From a set of 8 crystals of space group P4mm that contain germanium, a crystal with a density of 5.089 g/cm³, within 0.100 g/cm³, is to be found by successive PBE calculations with GPAW 26.7.0. The mean atomic mass of each candidate, known beforehand, is listed below.

| candidate | mean atomic mass (u) |
|---|---|
| Zr2Ge2PCl | 65.7 |
| Zr2Ge2PF | 62.9 |
| Zr2Ge2PI | 80.9 |
| ZnAlGe | 55.0 |
| NbWSi2Ge2 | 79.7 |
| Ni3PtSi2Ge2 | 71.6 |
| WMoSi3Ge | 72.8 |
| Zr2Ge2PBr | 73.1 |

For crystals of space group P4mm that contain germanium, it is known from earlier results that the density is mostly higher where the mean atomic mass is higher. This relation is applied when candidates are chosen.

Zr2Ge2PF is calculated first and gives 6.069 g/cm³. A lower mean atomic mass is sought next because the value is too high, and ZnAlGe, with a mean atomic mass of 55.0 u, gives 5.022 g/cm³. The target of 5.089 g/cm³ is thus met by this crystal, and no further candidates were examined.